I wanted to find the biaxial strain in the (0001) plane at which the volume per atom of Si2Ge3Pb (P3m1) reaches 24.95 Å³, within 0.04 Å³, using MACE-MPA-0 calculations in MACE 0.3.16. My runs are restricted to a fixed set of settings, namely 0, +0.75, +1.5 and +2.25 %.

I began with a run at +2.25 %, which gave 25.46 Å³. At this point the result is too high. I know that stretching a crystal usually gives it more volume, so the next setting to try is +1.5 %. It gave 25.21 Å³. A straight line through the last two runs reaches the target at about +0.72 %. The nearest available setting is +0.75 %, which gave 24.97 Å³. The result lies within the tolerance of the target, so no further runs are needed.

For reference, I collect every run from this section below, in the order they were carried out.

```
strain (%)  volume per atom (Å³)
2.25                       25.46
1.5                        25.21
0.75                       24.97
```